To find which of 15 crystals that contain silicon reaches a minimum direct gap of 4.068 eV within 0.200 eV, we ran r2SCAN calculations in GPAW, one candidate at a time. The formation energy of each candidate was already known from earlier calculations and is listed below.

| candidate | structure | formation energy (eV/atom) |
|---|---|---|
| Cs2SiF6 | Fm-3m | -3.390 |
| TiSi2GeO8 | Imm2 | -2.615 |
| TiSi2O6 | C2 | -3.004 |
| SiSn3O8 | R-3 | -1.928 |
| SnSiO4 | I-4 | -2.181 |
| Si5Sn | P3m1 | 0.107 |
| Mg2Si | antifluorite | -0.209 |
| ZnAg2SiS4 | I-42m | -0.592 |
| SnSiO4 | P321 | -2.139 |
| Y2Si2O7 | Fd-3m | -3.333 |
| SiO2 | Ama2 | -2.927 |
| Si3Ge5Sn2 | Imm2 | 0.055 |
| HfSiO4 | I4_1md | -3.102 |
| Si3SnC4 | P-43m | 0.027 |
| Si3Ge12Sn | Pm | 0.035 |

Earlier results had shown that, for crystals that contain silicon, the formation energy and minimum direct gap mostly move in opposite directions, a higher formation energy going with a smaller minimum direct gap. This informed the choice.

1. First calculated was Si3SnC4, with a minimum direct gap of 2.090 eV.
2. The result fell short of the target, so we went to ZnAg2SiS4, whose formation energy of -0.592 eV/atom is lower. It gave 1.758 eV.
3. This went the wrong way for ZnAg2SiS4, contrary to the rule of thumb. Clearly the formation energy did not account for everything, and the search continued. Since the result was too low, we chose SiSn3O8, with a lower formation energy (-1.928 eV/atom). Its result was 2.143 eV.
4. This was too low, so a crystal with a lower formation energy came next: HfSiO4, whose formation energy is -3.102 eV/atom. It gave 3.980 eV.

That matched the target of 4.068 eV, and no further crystals were checked.